Target: an elastic constant C12 of 48.97 GPa, within 10.00 GPa, among 16 crystals that contain molybdenum. Candidates are computed in turn with MACE-MPA-0 in MACE. The volume per atom of every candidate is known from earlier calculations and listed below.

```
candidate              volume per atom (Å³)
RuMo3N4 (P-6m2)                         9.9
Ta4NbMoC2N4 (P3m1)                     10.9
PtMoSi (half-Heusler)                  16.9
MoSn2 (P6_422)                         19.6
WMo7N8 (P-6m2)                          9.9
Pd4Mo (I4/m)                           15.3
TiMo (CsCl type)                       15.9
CrMoPb2O8 (I-4m2)                      17.4
AlCoMo2 (F-43m)                        13.9
HfW2Mo3C6 (P3m1)                       10.7
CrMoB2 (I-4m2)                          9.4
CrAlMoC (P6_3mc)                       12.2
TaNiWMo (F-43m)                        15.2
HfNbMo2N4 (P4/mmm)                     11.1
HfW3Mo2N6 (P-3m1)                      10.3
Al7Ir3WMo (P312)                       14.7
```

For crystals that contain molybdenum, earlier results suggest that the elastic constant C12 is mostly lower where the volume per atom is larger, so the choice follows the volume per atom.

Starting with HfNbMo2N4, the calculated elastic constant C12 is 337.35 GPa. The result is too high. Next comes MoSn2, whose volume per atom is larger (19.6 Å³). It gives 43.66 GPa. That matches the target of 48.97 GPa, so this is the crystal sought, found after two runs.